The goal is a crystal with a band gap of 6.0 eV, within 0.1 eV, from among 10 crystals of three elements. Each candidate is computed separately using GLLB-SC in GPAW. The crystal structures were relaxed beforehand with PBE. Known values of mean atomic mass for the candidates are listed below.

```
candidate  structure  mean atomic mass (u)
Ga5SbP4         Imm2                  59.4
Mg3Zn2O5        C2/m                  28.4
KInTe2        I4/mcm                 102.3
Si3GeO8         Cmmm                  23.7
Al2GaAs3        P3m1                  58.1
Ga3AsP2        I-4m2                  57.7
SnSiO4       P-42_1m                  35.1
Si6GeSn           Cm                  45.0
HgCdSe2           C2                 117.7
YGa3N4            Pm                  44.3
```

For crystals of three elements, earlier results indicate that the band gap is mostly smaller where the mean atomic mass is higher. This serves as a guide. The search starts with HgCdSe2, which gives 0.8 eV. To raise the value, a candidate with a lower mean atomic mass is taken: Mg3Zn2O5, at 28.4 u. The result is 4.5 eV. This is too low, so a crystal with a lower mean atomic mass is next: Si3GeO8, with 23.7 u. It gives 6.0 eV. This is the crystal sought. The search ends after three runs.